## Search of crystals with the cubic perovskite structure for a target effective electron mass

Candidates: 8 crystals with the cubic perovskite structure. The effective electron mass of each is calculated in turn with rSCAN in Quantum ESPRESSO until one reaches 0.50 mₑ within 0.02 mₑ. Before these calculations, all structures had been relaxed with r2SCAN.

Band gap for each candidate, from earlier calculations:

| candidate | band gap (eV) |
|---|---|
| BaTiO3 | 2.269 |
| CaHfO3 | 4.039 |
| CsCdBr3 | 1.130 |
| KZnF3 | 4.849 |
| SrTiO3 | 2.365 |
| CaTiO3 | 2.445 |
| RbCdBr3 | 1.182 |
| KTaO3 | 2.261 |

For crystals with the cubic perovskite structure, earlier results show that those with a larger band gap mostly have a larger effective electron mass. The next candidate is chosen on this basis.

Starting with CsCdBr3, the calculated effective electron mass is 0.17 mₑ. Since the value falls short of the target, CaHfO3 is chosen next for its larger band gap of 4.039 eV. Result: 0.50 mₑ. The target of 0.50 mₑ is met by this crystal, and the search stops here.